# Search over biaxial strain in the (11-20) plane for a target mean nearest-neighbour distance in SiC (wurtzite)

For SiC (wurtzite), the goal is a mean nearest-neighbour distance of 1.865 Å within 0.001 Å, and the biaxial strain in the (11-20) plane that gives it is sought through MEAM calculations in LAMMPS 22 Jul 2025. Only the settings -1.6, -0.8, 0, +0.8 and +1.6 % were available for the runs.

Starting at +1.6 %, the calculation gives 1.894 Å.

It is known that stretching a crystal usually moves its atoms apart. With the current value too high, this points to +0.8 %, and the result there is 1.889 Å.

The direction was right, the distance not. At −0.8 %, further on, the result is 1.876 Å.

According to a straight line through the two latest runs, the target should be met near −2.15 %. The nearest setting, −1.6 %, gives 1.865 Å.

That result lies close enough to 1.865 Å, so no further run is needed.